The question here is at which shear strain between [001] and [110] the band gap of AlP (zinc blende) reaches 2.266 eV, to within 0.008 eV. We answer it with HSE06 calculations in VASP 6.6.1. The structures themselves come from an earlier relaxation with PBEsol, not from the method used for the properties. The calculations can only be run at the following settings: 0, +0.75, +1.5 and +2.25 %.

Our first calculation is at 0 %. The result is 2.314 eV. We started at the edge of the range of settings. That result was too high, which left only the settings on one side as candidates. Of these, +1.5 % came next, with a result of 2.241 eV. Assuming the result changes linearly through the last two runs, the target lies at about +0.99 %. Using the nearest possible setting, +0.75 %, we obtain 2.280 eV. Neither +0.75 % nor +1.5 % gives a result within the tolerance, although the target of 2.266 eV lies between them and they are neighbours among the available settings. We therefore take +0.75 % as the closest, with 2.280 eV. If the result changed linearly between the two, the target would be reached at about +1.02 %.